Of 13 crystals of three elements, one with a volume per atom of 17.0 Å³, within 0.9 Å³, is sought. Each candidate is calculated in turn with PBE in VASP. The mean atomic mass of each candidate is already known:

\begin{tabular}{lrr}
\hline
candidate & structure & mean atomic mass (u) \\
\hline
GdAl2N3 & P4/mmm & 42.2 \\
LaNb2N2 & I4/mmm & 70.5 \\
LiHfO2 & P4/mmm & 54.4 \\
LiMo3O4 & P-43m & 44.8 \\
HfPdSe4 & P-3m1 & 100.1 \\
KNd2Sb3 & Pmm2 & 115.5 \\
LuVGa2 & R-3m & 91.3 \\
GeSnTe3 & P-1 & 114.8 \\
ZrB4C & Amm2 & 24.4 \\
MgZn4Te & P-3m1 & 68.9 \\
PdPt2Se6 & R-3 & 107.8 \\
HfCuSi3 & P4mm & 65.3 \\
Y2SiF2 & P-3m1 & 48.8 \\
\hline
\end{tabular}

Among crystals of three elements, a higher mean atomic mass has mostly gone with a larger volume per atom in earlier results. The choice of candidate follows this trend.

First, MgZn4Te. Result: 21.0 Å³. The result exceeds the target. Next: LiHfO2, whose mean atomic mass is lower (54.4 u). Result: 10.2 Å³. A straight line through the last two results puts the target at a mean atomic mass of about 63.5 u. Nearest among those left: HfCuSi3 (65.3 u), which gives 16.6 Å³. This meets the target of 17.0 Å³, so the search ends with this crystal.